At what strain along [010] under uniaxial stress does the mean nearest-neighbour distance of Al5GaAs6 (Pmm2) come to 2.4582 Å? A result within 0.0004 Å is accepted, and each run is made with PBEsol in VASP 6.6.1. Only a limited set of settings is available for the calculations, namely -1, 0, +1 and +2 %.

At −1 %, the calculation yields 2.4513 Å. It is known that stretching a crystal usually moves its atoms apart. With the current value too low, the setting is therefore moved to 0 %, and 2.4581 Å is obtained. This value is accepted, as it lies within the tolerance of the target.